## How the lattice parameter a of AlBAsN (Pmm2) depends on pressure

We want the pressure at which AlBAsN (Pmm2) has a lattice parameter a of 2.6596 Å, give or take 0.0020 Å. I used LDA in CP2K to find it. At the moment the only settings I can compute are 0, 4, 8 and 12 GPa.

The first run, at 0 GPa, gives 2.6872 Å.

The current value is too high. The relevant fact here is that pressure usually shortens the lattice parameters. Following it, the next setting is 8 GPa. That run gives 2.6584 Å. That result meets the target within the tolerance. No further runs are needed.